Finding a suitable effective electron mass among crystals that contain bromine

This example shows how to search 10 crystals that contain bromine for an effective electron mass of 0.215 mₑ, to within 0.010 mₑ, by calculating the effective electron mass of one candidate at a time with PBEsol in GPAW 26.7.0.

Earlier calculations provide the following values of the band gap for the candidates.

| candidate | structure | band gap (eV) |
|---|---|---|
| Sr2H2BrCl | P4mm | 3.68 |
| CsCdI2Br | C2 | 1.34 |
| CsCdBrCl2 | P4/mmm | 1.22 |
| Cs2Pb2Br3Cl3 | Pmmm | 1.42 |
| Cs2SnPbBr4Cl2 | I4/mmm | 0.77 |
| LiCuBrCl | P3m1 | 1.27 |
| Li6CdBr8 | Fm-3m | 3.20 |
| Tl2SnPbIBr5 | Pmmm | 0.42 |
| Cs2GeSnI4Br2 | Pmmm | 0.91 |
| Ba2IBrF2 | P2_1/m | 4.02 |

A helpful pattern from earlier results on crystals that contain bromine is that a larger band gap usually comes with a larger effective electron mass. We follow it when choosing. We start with CsCdI2Br, whose effective electron mass comes out as 0.403 mₑ. Since the value is too high, we look for a smaller band gap. Tl2SnPbIBr5 has 0.42 eV, and its result is 0.110 mₑ. A straight line through the last two results puts the target at a band gap of about 0.75 eV. Of the crystals left, Cs2SnPbBr4Cl2 comes nearest, with 0.77 eV, and it gives 0.141 mₑ. That falls short of the target, so we choose a candidate with a larger band gap, namely LiCuBrCl at 1.27 eV. The calculation gives 0.299 mₑ. The last two results define a straight line that reaches the target at a band gap of about 1.00 eV. Cs2GeSnI4Br2, with 0.91 eV, is the closest of the remaining crystals, and it gives 0.225 mₑ. This is close enough, so this crystal is our answer after five runs.